Screening crystals of two elements for a target volume per atom

We have 11 crystals of two elements and want the one with a volume per atom of 21.8 Å³, allowing 0.4 Å³. The volume per atom is calculated with MACE-MPA-0+D3(BJ) in MACE 0.3.16 for one candidate at a time.

We already know the mean atomic mass of all candidates. They are listed below.

<table>
<tr><th>candidate</th><th>structure</th><th>mean atomic mass (u)</th></tr>
<tr><td>AlSb</td><td>wurtzite</td><td>74.4</td></tr>
<tr><td>InTe</td><td>C2/m</td><td>121.2</td></tr>
<tr><td>SrCl2</td><td>fluorite</td><td>52.8</td></tr>
<tr><td>HgI</td><td>I4/mmm</td><td>163.7</td></tr>
<tr><td>Ga2S3</td><td>Cc</td><td>47.1</td></tr>
<tr><td>GeSe2</td><td>Ibam</td><td>76.9</td></tr>
<tr><td>GeS2</td><td>P4_2/nmc</td><td>45.6</td></tr>
<tr><td>BaO</td><td>rock salt</td><td>76.7</td></tr>
<tr><td>InS</td><td>Pnnm</td><td>73.4</td></tr>
<tr><td>Al2S3</td><td>Cc</td><td>30.0</td></tr>
<tr><td>AgBr</td><td>wurtzite</td><td>93.9</td></tr>
</table>

For crystals of two elements, a higher mean atomic mass mostly goes with a larger volume per atom, according to earlier results. This helps us decide which candidate to try.

1. The first candidate is AgBr, and its volume per atom comes out as 30.1 Å³.
2. Since we are above the target, we move to a lower mean atomic mass and try Al2S3, with a mean atomic mass of 30.0 u. This gives 21.2 Å³.
3. A straight line through the last two results puts the target at a mean atomic mass of about 34.3 u. Of the remaining candidates, GeS2 (45.6 u) comes nearest, and it gives 22.0 Å³.

The result is within the tolerance, and this crystal is the one the search was after.